We sought the share of In replaced by Al at which the volume per atom of In2CO (P3m1) reaches 11.861 Å³, within 0.400 Å³, using SevenNet-0 calculations in SevenNet. Runs can be carried out only at 0, 25, 50, 75 and 100 %, with no intermediate settings.

Starting at 50 %, we obtain 14.715 Å³. This exceeds the target, so a second run at 75 % was needed to see which way to proceed, and it gives 12.829 Å³. Moving in the same direction to 100 %, since the last step had not gone far enough, we find 10.683 Å³. The search ends without a setting inside the tolerance. The neighbouring settings 75 % and 100 % give results on either side of 11.861 Å³, and of these, 75 % is the closer, with 12.829 Å³. Linear interpolation between the two gives about 86 % for the target.